Which of 10 crystals with the rutile structure had a density of 7.280 g/cm³, within 0.200 g/cm³? We calculated one candidate after another with PBE in VASP 6.6.1. For guidance, the mean atomic mass was already available for every candidate, as listed.

| candidate | mean atomic mass (u) |
|---|---|
| Ti2B | 35.5 |
| GaP2 | 43.9 |
| SbI2 | 125.2 |
| AlRu2 | 76.4 |
| ScCd2 | 89.9 |
| Pb2Se | 164.5 |
| CsTl2 | 180.6 |
| Al2P | 28.3 |
| PtIr2 | 193.2 |
| SnC2 | 47.6 |

Among crystals with the rutile structure, earlier results had shown that the density was mostly higher where the mean atomic mass was higher. We used this to pick candidates. The first candidate was Al2P, with a density of 2.302 g/cm³. This was too low, so the next candidate had a higher mean atomic mass: SbI2, at 125.2 u. It gave 4.849 g/cm³. The result was below the target, so Pb2Se came next, at a higher mean atomic mass of 164.5 u. It gave 7.519 g/cm³. The search ended without a match. Going by the results so far and the rule that guided the search, the wanted crystal should have had a mean atomic mass between 125.2 u and 164.5 u, but none of the untried candidates fell in that range. The closest result was that of Pb2Se, at 7.519 g/cm³.